The strain along [0001] under uniaxial stress at which the volume per atom of GeC (R-3m) reaches 12.11 Å³ within 0.02 Å³ is sought. It is determined by PBEsol calculations with Quantum ESPRESSO. Results can be obtained at -1.2, 0, +1.2 and +2.4 % and at no intermediate or additional settings.

A first run is made at 0 %, giving 12.24 Å³.

It is known that stretching a crystal usually gives it more volume. With the current value too high, -1.2 % was therefore chosen next, and 12.12 Å³ was obtained.

This is within the tolerance, and the search ends.